The question addressed here is which of 14 crystals that contain tellurium has a formation energy of -0.91 eV/atom, within 0.05 eV/atom. The formation energy is calculated with PBEsol in the unnamed code for one candidate at a time.

The search can draw on the mean atomic mass, known for every candidate and set out in the table below.

| candidate | structure | mean atomic mass (u) |
|---|---|---|
| GaCuHg2Te4 | I-4 | 130.6 |
| Al2CuAgTe4 | I-42m | 92.0 |
| Zn2TeSe | P2 | 84.3 |
| MgZnTe2 | Pmc2_1 | 86.2 |
| Zn2CdHgTe2Se2 | Pm | 107.1 |
| Zn7HgTe2Se6 | Amm2 | 86.7 |
| Sr2CuTeO6 | I4/m | 46.2 |
| AgInTe2 | P3m1 | 119.5 |
| La2BiTe | I4_1/amd | 153.6 |
| Hg3Te2Se | Imm2 | 156.0 |
| KNaAl2Te4 | I422 | 78.3 |
| MgSn2TeO6 | Fm-3m | 48.5 |
| Pb6Te2Se3S | P3m1 | 147.3 |
| Ga2In2Te3Se | Fmm2 | 103.9 |

The choice of candidates is guided by earlier results for crystals that contain tellurium, in which the formation energy is mostly higher where the mean atomic mass is higher. The first crystal calculated is MgZnTe2, which gives -0.59 eV/atom. Since this is too high, a crystal with a lower mean atomic mass is taken next: KNaAl2Te4, with a mean atomic mass of 78.3 u, which gives -0.70 eV/atom. The result lies above the target, so the next candidate should have a lower mean atomic mass. This is MgSn2TeO6, whose mean atomic mass is 48.5 u, and it yields -1.41 eV/atom. Across the three runs carried out, no crystal met the requirement. The guiding rule and the values already obtained indicate that the desired mean atomic mass should lie between 48.5 u and 78.3 u, and because none of the untried candidates falls inside these bounds, the search was brought to an end. The nearest value was found for KNaAl2Te4, namely -0.70 eV/atom.